# A worked example: screening crystals that contain tin by minimum direct gap

We have 8 crystals that contain tin, and we want to find one with a minimum direct gap of 1.47 eV, within 0.10 eV. The minimum direct gap is calculated with HSE06 in VASP, one candidate at a time.

Here are the candidates together with their mean nearest-neighbour distances, taken from earlier calculations.

| candidate | mean nearest-neighbour distance (Å) |
|---|---|
| BaSrSnO4 (Cmc2_1) | 2.1901 |
| ZnAg2SnS4 (I-42m) | 2.4251 |
| Cu2ZnSnS4 (I-4) | 2.3427 |
| MgAg2SnTe3S (Cc) | 2.6037 |
| CdAu2SnS4 (I-42m) | 2.4634 |
| Si3Sn3N8 (C2) | 1.7940 |
| Sn3PbTe4 (Pm-3m) | 3.1981 |
| Si3Sn3N8 (Pm) | 1.8081 |

Earlier results for crystals that contain tin show that those with a larger mean nearest-neighbour distance mostly have a smaller minimum direct gap. We can use this to guide our choice among the candidates.

First we take BaSrSnO4, for which the minimum direct gap is 4.53 eV. The result is above the target. Moving to a larger mean nearest-neighbour distance leads to Sn3PbTe4, whose mean nearest-neighbour distance is 3.1981 Å. The calculation gives 0.22 eV. Too low, so next comes MgAg2SnTe3S with a smaller mean nearest-neighbour distance of 2.6037 Å, giving 0.86 eV. Since the value is too low, a crystal with a smaller mean nearest-neighbour distance is chosen next. This is ZnAg2SnS4, with 2.4251 Å, and it gives 1.44 eV. This matches the target of 1.47 eV, so this crystal is the one we were looking for. The search took four runs.